For Cr2Mo2CN3 (P3m1), the aim is a volume per atom of 9.464 Å³ within 0.010 Å³, reached by varying the biaxial strain in the (10-10) plane. The runs use PET-OMat-S in UPET 0.3.1. Calculations are available only at the settings 0, +0.5, +1 and +1.5 %.

At +0.5 %, the initial run gives 9.326 Å³. The value obtained so far is too low. Since stretching a crystal usually gives it more volume, the next run uses +1 %, which gives 9.392 Å³.

By a linear estimate through the last two points, the target lies at about +1.55 %. The next run therefore uses +1.5 % and gives 9.459 Å³. With the result inside the tolerance, the search is complete after three runs.